**Search over share of Ge replaced by Si for a chosen bulk modulus of Ge (diamond)**

At which share of Ge replaced by Si does the bulk modulus of Ge (diamond) come to 60 GPa, within 1 GPa? The search answers this with PET-MAD-S 1.6 calculations in UPET 0.3.1. Calculations are available only at 0, 37.5, 50, 87.5 and 100 %.

Run 1 is at 50 % and gives 78 GPa. The result is too high. A single run cannot show the direction. The next run is at 87.5 %, and it gives 85 GPa. The value moved away from the target. So the search turns to 0 %, on the other side. The value there is 60 GPa. The target of 60 GPa is reached within the tolerance. The search ends after three runs.